The task is to find the thickness of a film with (11-20) faces that brings the mean nearest-neighbour distance of ZnInAsTe (R3m) to 2.5330 Å, within 0.0020 Å. Each run uses PET-OMat-S in UPET. Only the settings 4.3, 6.4, 8.6 and 10.7 Å are available for this search.

At 8.6 Å, the first calculation gives 2.5606 Å. Too high so far. Since one run cannot show the direction, the search tries 10.7 Å next, which gives 2.5634 Å. The direction was wrong. The next run, at 6.4 Å on the opposite side, gives 2.5596 Å. The value moved toward the target without reaching it. A run further on, at 4.3 Å, gives 2.5332 Å. The value falls within the tolerance of the target, which ends the search.